Calculations with optB86b-vdW in VASP 6.6.1 are used to find the biaxial strain in the (0001) plane at which B (R-3m) has a volume per atom of 6.841 Å³, within 0.020 Å³. Runs are restricted to -3, -2, -1 and 0 %.

A value of 6.982 Å³ results from the initial run at -2 %. Because stretching a crystal usually gives it more volume, and the value so far is too high, the search was moved to -3 %. A value of 6.852 Å³ was found. This is within the tolerance, and the search ends after two runs.